**The volume per atom across crystals of space group R-3m that contain nitrogen: finding a match**

In this exercise we look among 15 crystals of space group R-3m that contain nitrogen for one with a volume per atom of 13.11 Å³, within 0.20 Å³. The volume per atom is calculated for one candidate at a time with PBE in VASP.

Below you find the mean atomic mass of each candidate, taken as known before the search starts.

\begin{tabular}{lr}
\hline
candidate & mean atomic mass (u) \\
\hline
YGaN2 & 46.66 \\
Ti4CN3 & 30.69 \\
YInN2 & 57.94 \\
Hf2PN & 100.49 \\
Al3In2N5 & 38.06 \\
Lu3Sc2N5 & 68.49 \\
Hf2NO & 96.75 \\
Hf3V2N5 & 70.74 \\
Si3Ge3N8 & 29.59 \\
Y3Sc4N7 & 38.90 \\
GeSn5N8 & 55.59 \\
YAlN2 & 35.98 \\
Nb5C2N3 & 53.06 \\
Y3In2N5 & 56.64 \\
NbAgN2 & 57.20 \\
\hline
\end{tabular}

The choice of candidates is guided by earlier results for crystals of space group R-3m that contain nitrogen, in which a higher mean atomic mass mostly comes with a larger volume per atom.

We start with Y3In2N5, whose volume per atom comes out as 14.02 Å³. Since we are above the target, the next candidate should have a lower mean atomic mass. We choose Y3Sc4N7, whose mean atomic mass is 38.90 u, and get 12.89 Å³. The result lies below the target. Following the rule of thumb, we pick a crystal whose mean atomic mass is higher, namely YGaN2 (46.66 u), and obtain 12.22 Å³. Contrary to the rule of thumb, YGaN2 takes us further from the target. Clearly the mean atomic mass does not decide everything, and the search goes on. Because the value is below the target, we look for a higher mean atomic mass and take GeSn5N8 (55.59 u). Its result is 13.10 Å³. The search among the crystals is complete, since this one meets the target of 13.11 Å³.